# GaInAs2 (P3m1): biaxial strain in the (0001) plane required for a given maximum zone-centre phonon frequency without LO shift

Calculations with PBEsol in the unnamed code were used to find at which biaxial strain in the (0001) plane the maximum zone-centre phonon frequency without LO shift of GaInAs2 (P3m1) came to 256.0 cm⁻¹, within 0.6 cm⁻¹. The available settings were limited to -1.6, -0.8, 0, +0.8 and +1.6 %, and no runs were made at other values.

At +1.6 %, the starting point, the result was 243.0 cm⁻¹.
The first run, at an extreme setting, had fallen short of the target. With only one direction open, 0 % came next. Its result was 249.1 cm⁻¹.
The straight line through the two most recent results crossed the target near −1.81 %. At −1.6 %, the nearest available setting, the result was 255.6 cm⁻¹.
This lay within the tolerance, and no further settings were tried.